Using VASP 6.6.1 with PBEsol, runs for Sc3Zn2AlO8 (R-3m) at different values of biaxial strain in the (0001) plane are made until the density comes within 0.01 g/cm³ of 4.33 g/cm³. Only -1, 0, +1 and +2 % are available as settings for the runs.

The search starts at 0 %, which gives 4.44 g/cm³.

Result too high at this point. It is known that stretching a crystal usually lowers its density. Following that, +1 % was tried and gave 4.39 g/cm³.

The target should fall at about +2.2 %, going by a straight line through the last two runs. +2 % is the nearest available choice and gives 4.33 g/cm³.

That is within tolerance, so the search stops here.